At what pressure does HfO2 (P2_1/c) get a density of 11.19 g/cm³, within 0.09 g/cm³? Calculations with PBE in the unnamed code answer that. The available runs are at -1, 0, 0.9, 2.1, 4.5, 9, 22.5 and 30 GPa, and computing at any other setting was not possible.

A first run at 0 GPa yields 9.85 g/cm³.
Given that pressure raises the density and that the result is too low, 0.9 GPa is next. That run returned 9.89 g/cm³.
Linearly, the last two runs point to about 30.15 GPa. I used 30 GPa, the nearest setting, and got 11.62 g/cm³.
The last two results, joined by a straight line, hit the target at roughly 22.77 GPa. So next is 22.5 GPa, giving 11.18 g/cm³.
That is within tolerance of the target, so the search stops here.